# Target c-axis phonon-limited resistivity at 300 K for In (I4/mmm): a search over biaxial strain in the (001) plane

Here the biaxial strain in the (001) plane is varied until the calculated c-axis phonon-limited resistivity at 300 K of In (I4/mmm) lies within 0.1 μΩ cm of 8.3 μΩ cm. All runs use PBEsol in the unnamed code. The available settings are 0, +0.5, +1 and +1.5 %, and runs at any other setting are not possible.

At 0 %, the starting point, the result is 8.1 μΩ cm.

With the starting setting at the edge of what is available and its result below the target, the search can only proceed in one direction. It moves to +0.5 %, where the calculation returns 8.3 μΩ cm. Since the result falls inside the tolerance, the search is complete after two runs.